## The minimum direct gap of crystals that contain antimony and the search for a target value

Among 11 crystals that contain antimony, one with a minimum direct gap of 1.03 eV, within 0.04 eV, is sought. Candidates are calculated one at a time with r2SCAN in the unnamed plane-wave code. Before these calculations, all structures had been relaxed with rVV10. The mean atomic mass of each candidate is already known:

```
candidate   structure  mean atomic mass (u)
SnSb2Te4         R-3m                 124.7
GeSnSb4Te8       R-3m                 121.4
BSbN2            C2/m                  40.1
ScGeSbS4          R3m                  52.5
BiSbAs2O8          Pm                  50.7
GeSnSb4S8        R-3m                  66.8
YGe2SbTe5        P3m1                 110.4
AlB3Sb4          Amm2                  68.3
Sc3GeSbS7        P3m1                  46.1
GeSnSb4Se8       R-3m                  93.6
GeBiSb3S7        P3m1                  72.6
```

Earlier results for crystals that contain antimony show that those with a higher mean atomic mass mostly have a smaller minimum direct gap, and this guides the choice.

The first candidate is GeSnSb4S8, and its minimum direct gap comes out as 0.53 eV.

Too low, so the search moves to a lower mean atomic mass. BiSbAs2O8, at 50.7 u, gives 3.59 eV.

Since the value is too high, ScGeSbS4 follows, with its higher mean atomic mass of 52.5 u. The result is 0.54 eV.

No untried candidate has a mean atomic mass between 50.7 u and 52.5 u, which is where the results so far and the search rule put the wanted crystal. The search therefore stops. Its closest result was 0.54 eV, for ScGeSbS4.